Question: at which thickness of a film with (010) faces does the ionisation energy of AlGa3As2P2 (Cm) reach 5.59 eV, within 0.02 eV? We answer it with calculations using HSE06@PBE in GPAW. The crystal structures were relaxed beforehand with PBE, a different method from the one used here. The available settings are 4, 6, 8 and 9.9 Å. There are no runs at any other setting.

At 6 Å, the result is 5.68 eV.

That is too high, and one run does not tell us which way to go. So a second run at 4 Å: it gives 5.95 eV.

That step went the wrong way, so next is 8 Å, on the other side. It gives 5.66 eV.

Closer, but not there yet. Further in the same direction, at 9.9 Å, we get 5.60 eV.

This lies within the tolerance of the target, and the search is done.

All runs so far, in the sequence in which they were made, are collected below.

\begin{tabular}{lr}
\hline
thickness (Å) & ionisation energy (eV) \\
\hline
6 & 5.68 \\
4 & 5.95 \\
8 & 5.66 \\
9.9 & 5.60 \\
\hline
\end{tabular}